Elastic constant C44 as a selection criterion for crystals of space group P-43m

Among 9 crystals of space group P-43m, one is sought whose elastic constant C44 lies within 2.0 GPa of 42.7 GPa. The elastic constant C44 is obtained candidate by candidate from WC calculations in SIESTA.

Values of the mean nearest-neighbour distance from earlier calculations are given for each candidate in the table below.

```
candidate,mean nearest-neighbour distance (Å)
ZnCd3Te4,2.7222
ZnCd3Se4,2.5382
Zn3PbTe4,2.7150
Ga4Sb3P,2.5223
Hg3PbTe4,2.8489
Cd3PbTe4,2.8545
Si3As4,2.4211
ZnCd3S4,2.4205
Si3Bi4,2.7356
```

The choice is guided by earlier results for crystals of space group P-43m, in which a larger mean nearest-neighbour distance is mostly accompanied by a lower elastic constant C44.

The search begins with ZnCd3Te4, which gives 17.9 GPa.

The value lies below the target, so Ga4Sb3P, whose mean nearest-neighbour distance of 2.5223 Å is smaller, is calculated next, giving 41.4 GPa.

The result falls within the tolerance of the target, so this is the crystal being sought.